# Search for a specified work function in sheets that contain niobium

Which of 10 sheets that contain niobium has a work function of 5.075 eV, within 0.030 eV? We answer this by calculating the work function of one candidate after another with PBE in GPAW. The following table lists the mean nearest-neighbour distance of the candidates, taken from earlier calculations.

| candidate | mean nearest-neighbour distance (Å) |
|---|---|
| TaNb2MoSe4S4 | 2.4888 |
| TaNb2Te6 | 2.7872 |
| TaNb2O6 | 2.0096 |
| NbWTe4 | 2.7517 |
| Ta2Nb2Te4Se3S | 2.6152 |
| TaNb2Se6 | 2.5870 |
| NbSO | 2.2230 |
| NbCrS4 | 2.3985 |
| Nb2Se3S | 2.5390 |
| TaNb2S6 | 2.4583 |

The choice of candidates follows a trend from earlier results for sheets that contain niobium: a larger mean nearest-neighbour distance mostly comes with a smaller work function. The first candidate is TaNb2MoSe4S4, with a calculated work function of 5.679 eV. To lower the result, we select TaNb2Te6, with a larger mean nearest-neighbour distance of 2.7872 Å. Its value is 4.654 eV. A straight line through the last two results puts the target at a mean nearest-neighbour distance of about 2.6646 Å. Of the remaining candidates, Ta2Nb2Te4Se3S comes nearest (2.6152 Å), and it gives 5.107 eV. Since the result exceeds the target, the next candidate has a larger mean nearest-neighbour distance. This is NbWTe4 (2.7517 Å), which gives 4.953 eV. No untried candidate has a mean nearest-neighbour distance in the interval from 2.6152 Å to 2.7517 Å, which is where the results and the search rule locate the wanted crystal. The search therefore stops here. The nearest result was that of Ta2Nb2Te4Se3S, 5.107 eV.